The aim is a volume per atom of 20.77 Å³ for La2SO2 (P-3m1), within 0.03 Å³, and the setting to vary is the biaxial strain in the (0001) plane. Each run is an RPBE calculation in SIESTA. The runs I have available cover -0.75, 0, +0.75 and +1.5 % and nothing in between.

At 0 % I obtain 20.58 Å³.

Since the value is too low and stretching a crystal usually gives it more volume, I shift to +1.5 %. The result there is 20.94 Å³.

Drawing a straight line through the last two results, I expect the target near +0.79 %. I take the closest available setting, +0.75 %, and get 20.77 Å³.

This is near enough to 20.77 Å³, and the search is finished.

Here I summarise all of the runs above, keeping the order in which I made them.

| strain (%) | volume per atom (Å³) |
|---|---|
| 0 | 20.58 |
| 1.5 | 20.94 |
| 0.75 | 20.77 |